The target is an electron affinity of 5.20 eV for SnSeS (single layer). A deviation of up to 0.01 eV is acceptable. We change the strain along the line at right angles to a shortest lattice vector under uniaxial stress and calculate with HSE06@PBE in GPAW 26.7.0. The structures used here were not relaxed with the same method. They were relaxed beforehand with PBE. Keep in mind that only a few settings are available. They are 0, +0.75, +1.5 and +2.25 %.

First we try 0 %. We obtain 5.13 eV.

A result that is too low at the outermost setting leaves only one direction open. The subsequent run therefore used +1.5 %, for which the value was 5.20 eV.

The result is close enough to the target of 5.20 eV. We can stop the search now.